## Finding the biaxial strain in the (001) plane that gives Si2Sn3 (Cm) the mean nearest-neighbour distance we want

For Si2Sn3 (Cm), we look for the biaxial strain in the (001) plane that brings the mean nearest-neighbour distance to 2.5311 Å, within 0.0010 Å. Each run uses SevenNet-0 in SevenNet. The settings we can actually compute are -3, -2, -1 and 0 %, and that is the full list.

At 0 %, our first calculation gives 2.5461 Å. Right now we are too high. Here the physics helps: stretching a crystal usually moves its atoms apart. That points us to -1 %, which gives 2.5387 Å. Fitting a straight line to the last two results, we land at roughly -2.0 %. The closest setting is -2 %, and there we get 2.5315 Å. That falls inside the tolerance around the target, and we are done after three runs.

Here are all the runs we just went through, in the order we made them.

```
strain (%)	mean nearest-neighbour distance (Å)
0	2.5461
-1	2.5387
-2	2.5315
```